**Finding a crystal with a chosen volume per atom among crystals with the wurtzite structure**

This search goes through 14 crystals with the wurtzite structure to find one with a volume per atom of 11.630 Å³ within 0.800 Å³. The calculations use WC in SIESTA, one crystal at a time. To guide the choice, the table below gives the known mean atomic mass of every candidate.

| candidate | mean atomic mass (u) |
|---|---|
| BP | 20.89 |
| GaP | 50.35 |
| AlP | 28.98 |
| BN | 12.41 |
| ZnSe | 72.18 |
| InN | 64.41 |
| CdO | 64.20 |
| GaN | 41.87 |
| HgSe | 139.78 |
| AlN | 20.49 |
| InSb | 118.29 |
| InAs | 94.87 |
| CdS | 72.23 |
| SiGe | 50.36 |

Since earlier results for crystals with the wurtzite structure show that a higher mean atomic mass mostly goes with a larger volume per atom, the mean atomic mass serves as a guide in this search. Starting with ZnSe, we obtain a volume per atom of 22.991 Å³. To bring the value down, we go to a lower mean atomic mass. The candidate BP, at 20.89 u, gives 11.821 Å³. The search is complete after two runs, with this crystal as the result.